**Screening crystals of space group R-3 for a wanted transverse speed of sound**

For a set of 9 crystals of space group R-3, the task is to find one with a transverse speed of sound of 3.389 km/s, within 0.100 km/s. Candidates are calculated one by one with PBEsol in the unnamed plane-wave code.

The table below lists the mean nearest-neighbour distance of every candidate, taken from earlier calculations.

```
candidate  mean nearest-neighbour distance (Å)
MgSnO3                                    2.04
Sn                                        2.85
CoPtCl6                                   2.35
LuGaO3                                    2.00
Sr2LaRuO6                                 2.10
MnFeF6                                    1.88
MgGeO3                                    1.90
MgSiO3                                    1.82
TeSO6                                     1.70
```

The next candidate was chosen using a trend from earlier results for crystals of space group R-3: a larger mean nearest-neighbour distance mostly goes with a lower transverse speed of sound.

The first candidate is MgGeO3, and its transverse speed of sound comes out as 4.481 km/s.

Too high, so a crystal with a larger mean nearest-neighbour distance is tried: Sr2LaRuO6, at 2.10 Å, which gives 2.658 km/s.

Since the value is too low, the next candidate is LuGaO3, with a smaller mean nearest-neighbour distance of 2.00 Å. Its result is 2.806 km/s.

We stopped after three runs because no untried candidate has a mean nearest-neighbour distance between 1.90 Å and 2.00 Å. According to the results and the search rule, this is the range where the wanted crystal should lie. Among the computed crystals, LuGaO3 was closest, at 2.806 km/s.